**Screening crystals that contain chlorine for a target band gap**

Among 13 crystals that contain chlorine, one with a band gap of 1.01 eV, within 0.10 eV, is sought. Candidates are calculated one at a time with PBEsol in GPAW.

Values of formation energy for the candidates, taken from earlier calculations:

| candidate | structure | formation energy (eV/atom) |
|---|---|---|
| Li2Cu2AgCl5 | C2/m | -0.9580 |
| Ba4Cu2P3Cl3 | C2/m | -1.2413 |
| CsKPb2Cl6 | P4/mmm | -1.4996 |
| LiAgCl2 | R-3m | -1.1312 |
| Cs4NaLiGa2Cl12 | R3m | -1.7268 |
| Cs3MgCl5 | I4/mcm | -2.0255 |
| Cs2GaCuCl6 | P-3m1 | -1.4178 |
| Co2As2PCl | P2_1 | -0.3381 |
| FePCl | Pmn2_1 | -0.5035 |
| CsBr2Cl | P4/mmm | -1.1484 |
| KPb2PCl2 | P-6m2 | -0.9149 |
| CsAg2Br2Cl | Ama2 | -0.9406 |
| Na2AlInCl6 | P4/mmm | -1.2383 |

For crystals that contain chlorine, earlier results link a higher formation energy mostly to a smaller band gap. The search uses this to choose candidates.

FePCl comes first and gives 0.45 eV. This is too low, so a crystal with a lower formation energy comes next: KPb2PCl2, with -0.9149 eV/atom. It gives 0.23 eV. With KPb2PCl2, the result moves away from the target despite its formation energy. The search proceeds. Since the value is too low, the search moves to a lower formation energy: CsBr2Cl (-1.1484 eV/atom), giving 1.67 eV. A linear estimate from the last two results places the target near a formation energy of -1.0414 eV/atom. The closest remaining candidate is Li2Cu2AgCl5, at -0.9580 eV/atom, giving 1.06 eV. The target of 1.01 eV is met by Li2Cu2AgCl5, with 1.06 eV, after four runs.